We asked at which biaxial strain in the (0001) plane the band gap of BN (P6_3/mmc) reaches 6.471 eV, to within 0.009 eV, and answered this with GLLB-SC calculations in GPAW 26.7.0. Before these calculations, the structures were relaxed with a different method, rev-vdW-DF2. Only the settings -1.5, -1, -0.5 and 0 % are accessible in these calculations.

A first run at 0 % gives 6.346 eV. Because the first run was made at an extreme setting and its value came out too low, the search can move in one direction only. With -0.5 %, the result is 6.397 eV.

Fitting a straight line to the last two points gives an estimate of about -1.23 %. The next run is at the nearest available setting, -1 %, and gives 6.444 eV. The linear estimate based on the last two runs is about -1.29 %. At -1.5 %, the nearest setting available, the result is 6.491 eV. None of the settings reaches the target of 6.471 eV within the tolerance. It lies between the results for the neighbours -1.5 % and -1 %. Of these, -1.5 % is closer, giving 6.491 eV, and a straight line between the two results reaches the target at about -1.29 %.

The table below lists all runs described above, in the order in which they were carried out.

```
strain (%)  band gap (eV)
0                   6.346
-0.5                6.397
-1                  6.444
-1.5                6.491
```